Calculations at the PBE level in VASP 6.6.1 are used here to find at which strain along the line at right angles to a shortest lattice vector under uniaxial stress the band gap of ScSb3Te4Se2 (single layer) equals 0.748 eV, within 0.008 eV. We can run the calculations at 0, +1.2, +2.4 and +4.8 %, and at no other settings.

The first run, at +1.2 %, gives 0.787 eV. The result lies above the target. To find out which way to move, a second run is made at +4.8 %, giving 0.724 eV.

A straight line through the last two runs reaches the target at about +3.4 %. The nearest available setting is +2.4 %, which gives 0.763 eV. The search ends without a setting that meets the tolerance. Results for the neighbouring settings +2.4 % and +4.8 % bracket 0.748 eV, yet both miss it. Closest is +2.4 %, with 0.763 eV, and linear interpolation places the target near +3.3 %.

Below, the runs described in this report are given in the order in which they were performed.

| strain (%) | band gap (eV) |
|---|---|
| 1.2 | 0.787 |
| 4.8 | 0.724 |
| 2.4 | 0.763 |